CoRuSi4 (R-3m): setting the density by pressure

The question is which pressure brings the density of CoRuSi4 (R-3m) to 5.694 g/cm³, within 0.030 g/cm³. Calculations with PBEsol in VASP answer it. The available settings are 0, 5, 10, 15 and 20 GPa. No others can be run.

The search starts at 0 GPa. The result is 5.538 g/cm³.

The value so far is too low. It is known that pressure raises the density. This points to 5 GPa. The run there gave 5.678 g/cm³.

The target is met at 5 GPa, with 5.678 g/cm³. In total, two runs were needed.